For 10 crystals of three elements, the density is computed one by one with r2SCAN+rVV10 using the unnamed code, until a value of 4.82 g/cm³ within 0.20 g/cm³ is found.

For each candidate, the mean atomic mass is available in advance, as shown below.

\begin{tabular}{lrr}
\hline
candidate & structure & mean atomic mass (u) \\
\hline
ZnPb3O4 & I4mm & 93.87 \\
TiAl2Co & I4/mmm & 40.19 \\
MgCN2 & P6\_3/mmc & 16.08 \\
In4CoPd & P4/mmm & 104.11 \\
In3NiAg & P3m1 & 102.20 \\
WMoO6 & Pm & 46.97 \\
HfCuN2 & P3m1 & 67.51 \\
HfPdSi & Pnma & 104.33 \\
TiAl2Ir & I4/mmm & 73.51 \\
TiTaAg2 & P2/m & 111.14 \\
\hline
\end{tabular}

Earlier results for crystals of three elements show that a higher mean atomic mass mostly goes with a higher density. This is used to guide the choice of candidates. Starting with HfCuN2, the result is 9.65 g/cm³. As the value lies above the target, MgCN2 is selected, having a lower mean atomic mass of 16.08 u. It gives 2.48 g/cm³. By a straight line through the last two points, the target lies near a mean atomic mass of 32.86 u. TiAl2Co, with 40.19 u, comes closest and gives 4.92 g/cm³. The search is ended here, since this crystal is the one sought. It was found after three runs.